**Searching among crystals of space group P4/mmm that contain aluminium for a target shear modulus**

The task is to find, among 11 crystals of space group P4/mmm that contain aluminium, one whose shear modulus is 54.90 GPa to within 2.00 GPa. Each candidate is calculated in turn with PET-MAD-S 1.6 in UPET 0.3.1.

Before starting, it helps to look at what is already known. The volume per atom of each candidate has been calculated before and is given below.

| candidate | volume per atom (Å³) |
|---|---|
| Al2SbAs | 21.024 |
| HfAl | 18.410 |
| Al5RhW2 | 14.853 |
| BaAl4Si3 | 21.396 |
| ZrAl | 19.213 |
| Al2CoRu | 12.405 |
| BaAlS2F | 19.028 |
| TiAl | 16.096 |
| TiAl2Cu | 14.377 |
| LuAlIn2 | 21.637 |
| AlTlBi2 | 28.476 |

Earlier results for crystals of space group P4/mmm that contain aluminium show that those with a larger volume per atom mostly have a lower shear modulus. We use this to guide the choice. The search starts at TiAl, and the shear modulus we obtain is 71.11 GPa. That is too high, so we turn to a crystal with a larger volume per atom: HfAl, with 18.410 Å³. It gives 62.15 GPa. Fitting a straight line through the last two points, we aim for a volume per atom of about 20.282 Å³. That leads us to Al2SbAs (21.024 Å³), which gives 34.21 GPa. A linear estimate from the last two results points to a volume per atom near 19.088 Å³. The closest remaining candidate is BaAlS2F (19.028 Å³), which gives 56.24 GPa. This crystal is the one we were looking for, since its result lies within the tolerance of the target.